## Tuning the volume per atom of Nb6C5 (C2/m) by strain along [100] under uniaxial stress

For Nb6C5 (C2/m), the volume per atom should reach 12.59 Å³, give or take 0.02 Å³. The setting varied is the strain along [100] under uniaxial stress, and each run uses PET-OMat-S in UPET. Runs are available only at the following settings: -2.4, -1.2, 0, +1.2 and +2.4 %.

The first run, at 0 %, gives 12.43 Å³. At this point the value is too low. We know that stretching a crystal usually gives it more volume. Following that, the next choice is +1.2 %, and the result is 12.50 Å³. A straight line through the last two runs reaches the target at about +2.7 %. The nearest available setting is +2.4 %, which gives 12.58 Å³. The result lies within the tolerance, and the search is finished.